## Matching a target lattice parameter a within crystals of space group P3_121 that contain oxygen

We calculate the lattice parameter a of 8 crystals of space group P3_121 that contain oxygen one by one with PET-OMat-S+D3(BJ) in UPET until one reaches 5.140 Å within 0.009 Å.

For every candidate, the mean atomic mass is known in advance. The table lists it.

| candidate | mean atomic mass (u) |
|---|---|
| AlAsO4 | 28 |
| AlSbO4 | 35 |
| SrLi2SiO4 | 24 |
| GeO2 | 35 |
| SiO2 | 20 |
| AlPO4 | 20 |
| Hg3SO6 | 73 |
| GaPO4 | 27 |

For crystals of space group P3_121 that contain oxygen, earlier results show that the lattice parameter a mostly rises with the mean atomic mass, with a higher mean atomic mass giving a larger lattice parameter a. This steers the search.

For SrLi2SiO4, the first candidate, we get 5.011 Å. We are below the target and move to a higher mean atomic mass: GaPO4, at 27 u, yields 4.906 Å. GaPO4 does not follow the rule of thumb: its result moves away from the target. Other factors besides mean atomic mass play a part, and we keep searching. To bring the value up, we take AlSbO4, a crystal with a higher mean atomic mass of 35 u. The result is 5.142 Å. With this result the crystal matches 5.140 Å, and the search stops after three runs.